Ni2Si (P6_3/mmc): pressure needed for a given density

Goal: find the pressure at which the density of Ni2Si (P6_3/mmc) reaches 7.725 g/cm³, within 0.020 g/cm³. Calculated with PBEsol in Quantum ESPRESSO. Settings are limited to 0, 5, 10 and 15 GPa. Other values cannot be run.

At 10 GPa the value is 7.897 g/cm³. Value too high at this point. Pressure raises the density, so we try 5 GPa next. The run gives 7.737 g/cm³. This is within the tolerance of the target. The search ends.